# Selection of crystals of space group Im-3 by shear modulus

The objective is to find, among 8 crystals of space group Im-3, a crystal whose shear modulus is 90.49 GPa within 2.00 GPa. Each candidate is calculated separately with PBEsol in the unnamed plane-wave code.

The following table summarises the mean nearest-neighbour distance of the candidates, taken from earlier calculations.

```json
[
  {"candidate": "PdSb3", "mean nearest-neighbour distance (Å)": 2.6755},
  {"candidate": "IrBi3", "mean nearest-neighbour distance (Å)": 2.7117},
  {"candidate": "IrSb3", "mean nearest-neighbour distance (Å)": 2.6211},
  {"candidate": "CoSb3", "mean nearest-neighbour distance (Å)": 2.5027},
  {"candidate": "RhSb3", "mean nearest-neighbour distance (Å)": 2.6082},
  {"candidate": "IrP3", "mean nearest-neighbour distance (Å)": 2.2696},
  {"candidate": "FeSb3", "mean nearest-neighbour distance (Å)": 2.5115},
  {"candidate": "IrAs3", "mean nearest-neighbour distance (Å)": 2.4430}
]
```

Within crystals of space group Im-3, earlier results show a lower shear modulus for most of those with a larger mean nearest-neighbour distance. This serves as a guide in choosing among the candidates. The search begins with IrP3. Its shear modulus is calculated as 118.14 GPa. With the result too high, a candidate with a larger mean nearest-neighbour distance is selected, namely IrAs3 at 2.4430 Å. It yields 90.18 GPa. This is the crystal in question, and no further candidates are examined.